Calculations with rev-vdW-DF2 in CP2K 2026.2 search 10 crystals of space group Pa-3 for a band gap of 1.273 eV, within 0.090 eV, one candidate at a time. The table below collects the mean nearest-neighbour distance of every candidate, taken from earlier calculations.

| candidate | mean nearest-neighbour distance (Å) |
|---|---|
| WSe2 | 2.5624 |
| Te2C | 1.9411 |
| PdSe2 | 2.5263 |
| PtBi2 | 2.8406 |
| PtSb2 | 2.7327 |
| GeN2 | 1.6585 |
| PdTe2 | 2.7791 |
| N | 1.1054 |
| PtP2 | 2.2724 |
| RuS2 | 2.2735 |

Earlier results for crystals of space group Pa-3 show that those with a larger mean nearest-neighbour distance mostly have a smaller band gap, and this guides the choice of the next candidate.

First in line is GeN2, with a calculated band gap of 2.140 eV. The value lies above the target, and Te2C, with a larger mean nearest-neighbour distance of 1.9411 Å, comes next. The calculation yields 1.322 eV. This crystal is the one the search looks for, so the search ends.